SrHfRu2Ge2 (Pmn2_1): setting the volume per atom by changing the strain along [010] under uniaxial stress

For SrHfRu2Ge2 (Pmn2_1), the strain along [010] under uniaxial stress is changed until the volume per atom is 19.734 Å³, within 0.020 Å³. All runs are done with PBE in GPAW 26.7.0. Only the values -1, 0, +1 and +2 % can be sampled in the calculations.

The search begins at 0 %, which gives 19.480 Å³. The value so far is too low. We know that stretching a crystal usually gives it more volume. The next run therefore used +2 %. It gave 19.740 Å³. This meets the target of 19.734 Å³ within the tolerance. The search ends.